### Finding the share of Ga replaced by Al that gives LiGaO2 (Pna2_1) a chosen density

The question is which share of Ga replaced by Al brings the density of LiGaO2 (Pna2_1) to 3.791 g/cm³, within 0.070 g/cm³. Calculations with PBEsol in VASP 6.6.1 answer it. The set of possible settings is limited to 0, 25, 50, 75 and 100 %.

At 100 %, the first result is 2.704 g/cm³. The first setting lay at the edge of the range. The resulting value was too low. The search could only continue in one direction. It continued with 50 %. The value there is 3.469 g/cm³.

A straight line through the last two runs reaches the target near 29 %. The nearest available setting is 25 %. It gives 3.831 g/cm³. This matches the target within the tolerance. The search ends here.